The aim here is to find the biaxial strain in the (001) plane for which GaPt2Sb (Pmn2_1) has a density of 13.424 g/cm³, within 0.020 g/cm³, using PET-OMAD-S calculations in UPET. Runs are limited to -1.2, 0, +1.2 and +2.4 %, and no intermediate settings are available.

Starting at 0 %, we obtain 13.651 g/cm³. So far the value is too high. It is known that stretching a crystal usually lowers its density. The search therefore moves to +1.2 %, which gives 13.539 g/cm³. The last two results define a straight line that meets the target at about +2.4 %. At +2.4 %, the nearest setting available, the value is 13.426 g/cm³. This agrees with the target of 13.424 g/cm³ within the tolerance, and the search ends after three runs.